Search over the biaxial strain in its plane for a target work function of WMoTe2S2 (single layer)

For WMoTe2S2 (single layer), the biaxial strain in its plane was varied to bring the work function to 4.930 eV, within 0.010 eV. Each run was a PBE calculation in VASP. We were able to run the calculations at 0, +1.2, +2.4 and +4.8 % and at no other settings.

A first run was made at 0 %. It gave 4.822 eV.

Since the first run had been at the end of the available settings and its value was too low, the remaining candidates all lay on one side. Running +2.4 % next gave 4.936 eV.

This was within the tolerance of the target, so the search ended.

From an interpolation between the runs, exactly 4.930 eV would be reached at about +2.27 %.